**Finding the right pressure for a chosen maximum zone-centre phonon frequency without LO shift in BN (zinc blende)**

At which pressure does the maximum zone-centre phonon frequency without LO shift of BN (zinc blende) reach 1032.4 cm⁻¹, to within 1.0 cm⁻¹? Calculations with PBE in VASP 6.6.1 can answer that. Runs are possible at 0, 1.5, 3 and 6 GPa, and at no other settings.

At 0 GPa, the starting point, the result is 1028.0 cm⁻¹.

A shortfall at the very edge of the range tells us where not to look. The search therefore continues on the one remaining side with 1.5 GPa, which returns 1033.0 cm⁻¹. At 1.5 GPa, with 1033.0 cm⁻¹, the target of 1032.4 cm⁻¹ is reached within the tolerance.